Which of these 11 crystals that contain aluminium has a formation energy of -2.27 eV/atom, to within 0.10 eV/atom? We work through them one at a time with r2SCAN in the unnamed plane-wave code.

The table below lists the mean nearest-neighbour distance of each candidate, taken from earlier calculations.

| candidate | mean nearest-neighbour distance (Å) |
|---|---|
| ScAlN2 (I-42d) | 1.9584 |
| AlCu3 (P4/mmm) | 2.5556 |
| Ca2TaAlO6 (Fm-3m) | 2.0501 |
| Al3Fe4 (I4/mmm) | 2.5040 |
| BaSrNbAlO6 (I4/mmm) | 2.1115 |
| LuAl2InO6 (P4/mmm) | 1.9794 |
| Al4SbAs2P (Cm) | 2.4408 |
| Al3GaAs3P (Pm) | 2.4144 |
| LiAlCo4Se8 (F-43m) | 2.3804 |
| AlIn5As3P3 (P3m1) | 2.5443 |
| AlCu3 (P-6m2) | 2.5326 |

For crystals that contain aluminium, earlier results show a formation energy that is mostly higher where the mean nearest-neighbour distance is larger. We let this guide which candidate to try.

We begin with Ca2TaAlO6 and obtain -3.31 eV/atom.

Since we fell short, we look for a larger mean nearest-neighbour distance. LiAlCo4Se8, at 2.3804 Å, gives -0.56 eV/atom.

A linear estimate from the last two results points to a mean nearest-neighbour distance of about 2.1750 Å. The closest remaining candidate is BaSrNbAlO6, at 2.1115 Å. It gives -3.20 eV/atom.

No crystal was found in this search. The rule we followed, read together with the values calculated so far, puts the mean nearest-neighbour distance of the wanted crystal between 2.1115 Å and 2.3804 Å. We have no untried candidate in that interval, so the search stops. Of everything computed, BaSrNbAlO6 came nearest, with -3.20 eV/atom.